We look for the biaxial strain in the (001) plane that brings the in-plane stress of CoNi3 (Cmmm) to -6.8 GPa, within 1.0 GPa, calculating each setting with PBEsol in VASP. We can only run the calculations at -2, -1, +1 and +2 %.

First setting: +1 %. Result: 4.5 GPa. The value so far is too high. Since more stretching needs more tensile stress, we move to -2 %, which gives -9.7 GPa.

A straight line through the last two runs reaches the target at about -1.4 %. The nearest available setting is -1 %, which gives -4.8 GPa. The target of -6.8 GPa lies between the results for -2 % and -1 %, which are neighbouring settings, but neither result is within the tolerance. The closest is -1 %, with -4.8 GPa. A straight line between the two results reaches the target at about -1.4 %.